We wanted to find the biaxial strain in the (001) plane at which ScIn2Cu3O6 (C2/m) had a density of 5.510 g/cm³, give or take 0.010 g/cm³. For that we ran PET-OMat-S in UPET. Only the settings -0.8, 0, +0.8 and +1.6 % are admissible for the calculations.

The first run, at 0 %, gave 5.596 g/cm³. Since stretching a crystal usually lowers its density, and our value was too high, we went to +1.6 % next. It came out at 5.474 g/cm³. The linear estimate from the last two runs put the target at about +1.13 %, so we went to +0.8 %, the nearest available setting. That gave 5.535 g/cm³. No available setting gave a result within the tolerance of the target. The two neighbours +0.8 % and +1.6 % straddled 5.510 g/cm³, and +0.8 % was the closer of them, with 5.535 g/cm³. A straight line through both results crossed the target near +1.13 %.